Setting the strain normal to the plane of W4TeSe7 (Pm) by varying the biaxial strain in the (001) plane

The aim here is to find the biaxial strain in the (001) plane at which the strain normal to the plane of W4TeSe7 (Pm) comes to −0.4 %, within 0.1 %. Each step is a PET-OMat-S+D3(BJ) calculation run in UPET 0.3.1. Since calculations could be done at -1.6, -0.8, +0.8 and +1.6 % only, the question must be answered among these values.

The first run, at −1.6 %, gives 0.9 %. With the value too high, the relevant fact is that a crystal that is stretched in a plane usually gets thinner across it. Accordingly the next run uses +0.8 %, giving −0.4 %. This lies within the tolerance, so −0.4 % counts as reached after two runs in total.